We searched for the biaxial strain in the (100) plane at which the volume per atom of K2BaSnO4 (C2/m) equals 17.469 Å³ to within 0.050 Å³. All runs used PBEsol as implemented in GPAW. Only the settings 0, +1.2, +2.4 and +3.6 % can be computed.

A first calculation at 0 % yielded 17.125 Å³. So far the result is too low. It is known that stretching a crystal usually gives it more volume. The search therefore moves to +2.4 %. There the value is 17.771 Å³. A linear estimate from the last two runs places the target near +1.3 %. We used the nearest available setting, +1.2 %, and obtained 17.449 Å³. This meets the tolerance. In total, the search required three runs.

The runs described in this section are listed below in the order of execution.

```
strain (%)  volume per atom (Å³)
0                         17.125
2.4                       17.771
1.2                       17.449
```